Among 8 crystals that contain strontium, we want the one whose shear modulus lies within 3.0 GPa of 102.4 GPa. We calculate the shear modulus for one candidate at a time with PBEsol, using VASP 6.6.1. Earlier calculations give the following values of volume per atom for the candidates:

```
candidate   structure  volume per atom (Å³)
SrCaW2O8          I-4                13.676
SrAg2Ge2       I4/mmm                20.846
Sr3PbTe4        Pm-3m                35.626
SrHf2PbO6       Fm-3m                13.802
SrCuP        P6_3/mmc                20.142
SrLaTiAlO6      F-43m                11.233
BaSrPCl        P4/mmm                30.573
Sr2ZrTiO6        P4/m                12.834
```

For crystals that contain strontium, previous results indicate that the shear modulus mostly falls as the volume per atom rises: a larger volume per atom tends to mean a lower shear modulus. The choice of candidate follows this trend.

The first candidate is SrLaTiAlO6, and its shear modulus comes out at 121.0 GPa. To bring the value down toward the target, we try a larger volume per atom. SrHf2PbO6, at 13.802 Å³, gives 97.9 GPa. The last two results, joined by a straight line, indicate a volume per atom of about 13.302 Å³. The next candidate is therefore SrCaW2O8, whose volume per atom of 13.676 Å³ is closest, and the calculation gives 31.2 GPa. SrCaW2O8 did not follow the rule of thumb and moved the result away from the target. We continue, keeping in mind that volume per atom is not the whole story. To bring the value up toward the target, we try a smaller volume per atom. Sr2ZrTiO6, at 12.834 Å³, gives 102.3 GPa. This crystal meets the target of 102.4 GPa within the tolerance, so it is the one we were looking for, found after four runs.